# Crystals of four elements: selection by elastic constant C12

This section searches 15 crystals of four elements for one with an elastic constant C12 of 117.3 GPa to within 4.0 GPa, calculating the elastic constant C12 of each candidate in turn with PBE in CP2K. The candidates and their volume per atom, taken from earlier calculations:

```json
[
  {"candidate": "K2AlAgCl6", "structure": "Fm-3m", "volume per atom (Å³)": 26.3},
  {"candidate": "ZrTiPb2O6", "structure": "P4/mmm", "volume per atom (Å³)": 13.6},
  {"candidate": "ScGaAsN", "structure": "P3m1", "volume per atom (Å³)": 18.6},
  {"candidate": "Sr6BiPN2", "structure": "Fm-3m", "volume per atom (Å³)": 27.8},
  {"candidate": "YNbGe2O8", "structure": "I-4", "volume per atom (Å³)": 11.0},
  {"candidate": "AlInSbP", "structure": "R3m", "volume per atom (Å³)": 28.2},
  {"candidate": "GaInSbAs", "structure": "R3m", "volume per atom (Å³)": 30.3},
  {"candidate": "BaSrZr2O6", "structure": "I-42m", "volume per atom (Å³)": 14.9},
  {"candidate": "Al2InAs2N", "structure": "I-4m2", "volume per atom (Å³)": 19.7},
  {"candidate": "Al4AsP2N", "structure": "R3m", "volume per atom (Å³)": 18.8},
  {"candidate": "TiWSeS", "structure": "P3m1", "volume per atom (Å³)": 15.7},
  {"candidate": "Ba2HfNbO6", "structure": "P4/mmm", "volume per atom (Å³)": 14.5},
  {"candidate": "Ti2InS4I", "structure": "P4/mmm", "volume per atom (Å³)": 27.2},
  {"candidate": "AlB2AsP2", "structure": "P3m1", "volume per atom (Å³)": 15.4},
  {"candidate": "GeSnSeS", "structure": "P4/mmm", "volume per atom (Å³)": 24.5}
]
```

In earlier results for crystals of four elements, volume per atom and elastic constant C12 mostly move in opposite directions, with a larger volume per atom corresponding to a lower elastic constant C12. Candidates are chosen accordingly. First, Ba2HfNbO6 is calculated, giving 86.4 GPa. Since the result falls short of the target, the search turns to YNbGe2O8, whose volume per atom is smaller, at 11.0 Å³. Its result is 152.5 GPa. By a linear estimate, the target corresponds to a volume per atom of roughly 12.9 Å³. Of those left, ZrTiPb2O6, at 13.6 Å³, is the closest and yields 114.9 GPa. With a deviation from 117.3 GPa inside the tolerance, this crystal is the one sought.